This run series determines the pressure at which the band gap of B2SbAs (R3m) reaches 0.592 eV, within 0.004 eV. Each run is a PBEsol calculation in VASP 6.6.1. Runs are possible only at the following settings: 0, 2, 4 and 8 GPa.

The search starts at 8 GPa. The result is 0.508 eV.

With 4 GPa, the second run gives 0.549 eV. It is chosen because the first run, made at the end of the range, gave a value that is too low. Only one side of the range was left to search.

The linear estimate through the two latest points is -0.2 GPa. Rounded to an available setting, this is 0 GPa. The calculation there gives 0.592 eV.

This value lies within the tolerance. The search is complete after three runs.